### Strain along [110] under uniaxial stress as a control on the density of Sr2ZrFeO6 (Fm-3m)

We sought the strain along [110] under uniaxial stress at which the density of Sr2ZrFeO6 (Fm-3m) reached 5.590 g/cm³ to within 0.004 g/cm³, using PBE calculations in VASP 6.6.1. The search was limited to the settings for which runs were possible, namely -1.6, -0.8, 0 and +1.6 %.

We started at -0.8 %, which gave 5.570 g/cm³.

-1.6 % came next and gave 5.589 g/cm³. It was chosen because the value had been too low and stretching a crystal usually lowers its density. It was within the tolerance, so the search stopped there.